Which of the crystals of two elements has the target Young's modulus?

This search covers 14 crystals of two elements. The goal is a Young's modulus of 203.2 GPa within 8.0 GPa, and we calculate candidates one at a time using PET-OMat-S in UPET 0.3.1. Earlier calculations give the volume per atom of each candidate, listed below.

| candidate | volume per atom (Å³) |
|---|---|
| In2Au (antifluorite) | 24.472 |
| TiMo6 (C2/m) | 15.782 |
| Al2Ru (antifluorite) | 16.782 |
| WN (wurtzite) | 11.948 |
| Cu7Ir (P4/mmm) | 12.217 |
| TiO2 (P2_1/c) | 9.974 |
| CdS (P6_3mc) | 26.151 |
| Si5Pb3 (Pmm2) | 27.526 |
| CoCu2 (fluorite) | 13.839 |
| InBi (zinc blende) | 40.414 |
| Ni2Mo3 (C2/m) | 13.713 |
| GaRu3 (I4/mmm) | 13.992 |
| NiSi (Pnma) | 12.120 |
| Cr3Si (Fm-3m) | 11.783 |

For crystals of two elements, earlier calculations suggest that the volume per atom and the Young's modulus tend to move in opposite directions: a larger volume per atom mostly means a lower Young's modulus. That guides which candidate to try.

The search begins with Cu7Ir. Its Young's modulus is 140.3 GPa. That is too low, so a crystal with a smaller volume per atom is next: TiO2, whose volume per atom is 9.974 Å³. It gives 202.8 GPa. This is the crystal we were looking for, so the search stops here.